Which of 12 crystals of space group Cm has a band gap of 1.389 eV, within 0.100 eV? The band gap is determined for one candidate at a time with VASP using r2SCAN+rVV10. Before these calculations, all structures were relaxed using PBE.

Each candidate's mean atomic mass, known from the outset, is collected in the table that follows.

| candidate | mean atomic mass (u) |
|---|---|
| ScAlO3 | 24.0 |
| ScAl4InN6 | 29.3 |
| CsLiH4SO5 | 21.3 |
| Al6Co2Ni3Cu | 43.3 |
| Al8GaInAs10 | 57.5 |
| ScAlInN3 | 38.1 |
| AlGaO3 | 28.9 |
| Al2GaInO6 | 33.5 |
| Al8GaInSb10 | 80.9 |
| Al8GaInP10 | 35.5 |
| AlIn3P4 | 61.9 |
| K4P3Br3 | 48.9 |

Among crystals of space group Cm, earlier results indicate that a higher mean atomic mass mostly goes together with a smaller band gap, which served as a guide in selecting the next candidate. The first candidate is CsLiH4SO5, whose band gap comes out as 4.828 eV. As the result exceeds the target, the search turns to a crystal with a higher mean atomic mass, namely AlIn3P4 (61.9 u), and obtains 1.404 eV. This value matches the target of 1.389 eV within the tolerance, so this crystal is the one sought.